# Matching a required density within crystals with the cubic perovskite structure that contain fluorine

Objective: identify which of 12 crystals with the cubic perovskite structure that contain fluorine has a density of 5.7 g/cm³, within 0.1 g/cm³. The density is calculated with SevenNet-0 in SevenNet, one candidate at a time.

Each candidate's mean atomic mass is available in advance, as listed:

| candidate | mean atomic mass (u) |
|---|---|
| RbHgF3 | 69 |
| CsCdF3 | 60 |
| NaAgF3 | 38 |
| BaAgF3 | 60 |
| CsPbF3 | 79 |
| LiCdF3 | 35 |
| KAgF3 | 41 |
| NaNiF3 | 28 |
| RbCuF3 | 41 |
| RbMgF3 | 33 |
| RbCdF3 | 51 |
| NaMgF3 | 21 |

Among crystals with the cubic perovskite structure that contain fluorine, mean atomic mass and density mostly rise together in earlier results: a higher mean atomic mass goes with a higher density. The search uses this. Starting with RbCuF3, the calculated density is 4.8 g/cm³. To raise the value, a crystal with a higher mean atomic mass is taken: CsCdF3, at 60 u. Its result is 5.3 g/cm³. Joining the last two results by a straight line gives a mean atomic mass of roughly 75 u for the target. The closest candidate left is CsPbF3, with 79 u. It gives 5.6 g/cm³. This crystal satisfies the requirement, so no further candidates are checked. Total: three runs.